The target is a lattice parameter a of 3.98 Å for TiO2 (I4_1/amd), within 0.01 Å. To find the share of Ti replaced by Zr that gives it, runs with LDA+U in VASP were made. Only the following settings are available for the runs: 0, 25, 50, 75 and 100 %.

With the first setting, 50 %, the value is 3.88 Å. This is below the target, and one run does not show which way to go, so a second run is made at 0 %. It gives 3.80 Å. Wrong direction. Going to the other side, to 75 %, gives 3.93 Å. Moving further in the same direction, to 100 %, yields 3.98 Å. That is close enough to 3.98 Å, so the search stops after four runs.